Using PBE in VASP 6.6.1, we calculate the minimum direct gap of one candidate at a time, looking among 12 crystals of space group I-42d for one that gives 2.865 eV within 0.100 eV.

Before starting, it helps to list what we already know: the mean atomic mass of every candidate.

```
candidate  mean atomic mass (u)
CdSiAs2                    72.6
SiS2                       30.7
InAgS2                     71.7
Hf2SiN4                    63.0
HfSi2N4                    41.5
GeSiC2                     31.2
ScInN2                     46.9
LiPN2                      16.5
TiSi2N4                    22.9
CuBiS2                     84.2
CdCl2                      61.1
KNiO2                      32.4
```

Among crystals of space group I-42d, earlier results show that the minimum direct gap is mostly smaller when the mean atomic mass is higher. This guides our choice of candidate. First up is LiPN2, for which we obtain 4.661 eV. Too high. The next candidate should have a higher mean atomic mass, so we take HfSi2N4, at 41.5 u, and get 3.255 eV. A linear estimate from the last two results suggests a mean atomic mass of about 48.4 u. Among the crystals still left, ScInN2 is nearest, at 46.9 u. Its result is 2.246 eV. The search is now finished, and it has not found the crystal we were after. From the rule behind the search and the values computed so far, the mean atomic mass should fall between 41.5 u and 46.9 u. Checking the remaining candidates shows that none of them is in this range. The nearest result came from HfSi2N4, at 3.255 eV.